# HfTi3O8 (C222): finding the share of Ti replaced by Nb that gives the wanted formation energy

At which share of Ti replaced by Nb does the formation energy of HfTi3O8 (C222) come to −2.66 eV/atom, within 0.03 eV/atom? We run PBE calculations in CP2K 2026.2 to find out. We restrict the search to 0, 33.3, 66.7 and 100 %, since the setup allows runs at these settings only.

The first result is −3.18 eV/atom, at 0 %.

Because the first run starts at the end of the available range and falls short of the target, the search continues only on the remaining side. Setting 33.3 % follows and yields −3.03 eV/atom.

The direction is right and the step too small. We go on to 66.7 % and get −2.86 eV/atom.

The last step goes the right way but not far enough, so we continue to 100 %. It gives −2.65 eV/atom.

That meets the tolerance, and the search for −2.66 eV/atom ends here.